The question is at which biaxial strain in the (10-10) plane the mean nearest-neighbour distance of Si5Ge7 (P3m1) reaches 2.354 Å, within 0.003 Å. Calculations with r2SCAN in VASP answer it. Calculations can be performed at -3, -1.5, 0, +1.5 and +3 % and at no other setting.

The first setting is 0 %. It yields 2.398 Å.

Status: the value is too high. Known relation: stretching a crystal usually moves its atoms apart. Next setting: −3 %. Result: 2.354 Å.

This value is within the tolerance around the target of 2.354 Å. The search is complete after two runs.